# Screening crystals that contain silicon for a chosen mean nearest-neighbour distance

The problem is to find which of 10 crystals that contain silicon has a mean nearest-neighbour distance of 2.583 Å, within 0.030 Å. The mean nearest-neighbour distance is calculated with PW91 in VASP, for one candidate at a time. The known values of the mean atomic mass for the candidates are given in the following table.

| candidate | structure | mean atomic mass (u) |
|---|---|---|
| HfSiC2 | P-4m2 | 58 |
| Ca2TiSiO6 | Fm-3m | 25 |
| SiGe2 | I4/mmm | 58 |
| Si7Ge | P-43m | 34 |
| Si3Ge9Sn4 | P3m1 | 76 |
| Si3N4 | I-43d | 20 |
| NbSi3C4 | P3m1 | 28 |
| RuSi2 | fluorite | 52 |
| LaRu2Si2 | I4/mmm | 79 |
| VMn2Si | Heusler | 47 |

Since earlier results for crystals that contain silicon show that a higher mean atomic mass mostly accompanies a larger mean nearest-neighbour distance, we let the mean atomic mass guide the choice. For Si7Ge, the first candidate, the mean nearest-neighbour distance is found to be 2.378 Å. As the result is too low, we proceed to VMn2Si, whose mean atomic mass of 47 u is higher. The calculation gives 2.453 Å. A linear estimate from the last two results places the target near a mean atomic mass of 70 u. The closest remaining candidate is Si3Ge9Sn4, with 76 u. It yields 2.523 Å. Since the value is too low, the next candidate should have a higher mean atomic mass. We choose LaRu2Si2 (79 u), which gives 2.572 Å. This meets the requirement, and the search is complete after four runs.